Searching crystals that contain beryllium for a target effective electron mass

Among 13 crystals that contain beryllium, we seek one whose effective electron mass is 0.412 mₑ within 0.020 mₑ, calculating candidates one by one with LDA in VASP. The following table collects the band gap of each candidate from earlier calculations.

| candidate | structure | band gap (eV) |
|---|---|---|
| Be2Cd2SeS3 | Pmm2 | 1.403 |
| Zn3BeCd4S8 | Pm | 1.505 |
| MgZn3Be2Se6 | P31m | 2.071 |
| Zn3BeCd4Te8 | Pm | 0.976 |
| Be2SiSnN4 | Aem2 | 2.598 |
| Zn3BeCd4Se8 | Pm | 0.842 |
| BeTeO4 | I-4 | 2.608 |
| Mg3BeHg3S7 | R3m | 0.536 |
| Be3CdSe3S | R3m | 2.471 |
| BeCdSeS | Pmm2 | 1.523 |
| Be2Cd2HgTe5 | R3m | 0.534 |
| BeS | zinc blende | 2.848 |
| BeSO4 | I-4 | 7.055 |

Earlier results show a trend among crystals that contain beryllium: the band gap and the effective electron mass mostly rise together, so a larger band gap points to a larger effective electron mass. The candidates are chosen accordingly.

The first candidate is BeCdSeS, with an effective electron mass of 0.186 mₑ.

Since the result falls short of the target, the next choice is BeS, whose band gap of 2.848 eV is larger. It yields 0.356 mₑ.

The next candidate, BeSO4, has a larger band gap of 7.055 eV, chosen because the last result was too low. Its result is 0.611 mₑ.

The results so far, read with the rule that directed the search, narrow the band gap of the wanted crystal to the range from 2.848 eV to 7.055 eV. No candidate not yet computed falls within it, so the search ends here after three runs. The best approach to the target of 0.412 mₑ was 0.356 mₑ, obtained for BeS.